**Finding the biaxial strain in the (110) plane that gives La4MnFe3Si4 (P-4m2) a chosen density**

Using PBEsol in VASP 6.6.1, we search for the biaxial strain in the (110) plane at which the density of La4MnFe3Si4 (P-4m2) comes to 6.00 g/cm³, allowing a deviation of 0.03 g/cm³. The setting must come from the list 0, +1.5, +3 and +4.5 %, as these are the only values at which a run is possible.

A first calculation at 0 % returns 6.39 g/cm³.

The value so far is too high. Since stretching a crystal usually lowers its density, the next run moves to +3 %, which gives 6.09 g/cm³.

A straight line through the two latest runs meets the target near +3.9 %. The closest setting on offer is +4.5 %. It returns 5.94 g/cm³.

No available setting meets the target of 6.00 g/cm³. It lies between the results for the neighbouring settings +3 % and +4.5 %, but both miss the tolerance. The search reports +4.5 % as the closest, with 5.94 g/cm³, and a linear interpolation places the target at about +3.9 %.